### The density of HfSeS (P2/m) as a function of biaxial strain in the (100) plane

The aim is to find the biaxial strain in the (100) plane at which the density of HfSeS (P2/m) reaches 6.77 g/cm³, within 0.02 g/cm³. This is determined by a series of PBE+D3(BJ) calculations in VASP. Within this study, a crystal can be evaluated at 0, +0.75, +1.5 and +2.25 % only.

The search begins at 0 %, where the result is 6.99 g/cm³. The result up to this point is too high. Given that stretching a crystal usually lowers its density, the setting +1.5 % is examined next. It gives 6.82 g/cm³. Drawing a straight line through the two most recent points, one expects the target at roughly +1.94 %. The run at +2.25 %, the nearest available setting, gives 6.74 g/cm³. Although 6.77 g/cm³ lies between the results for +1.5 % and +2.25 %, which are adjacent among the available settings, neither result falls within the tolerance. Of the two, +2.25 % comes closest, with 6.74 g/cm³. Interpolating linearly gives an estimate of about +1.97 %.

For reference, all runs discussed so far are collected below, in chronological order.

```
strain (%)  density (g/cm³)
0                      6.99
1.5                    6.82
2.25                   6.74
```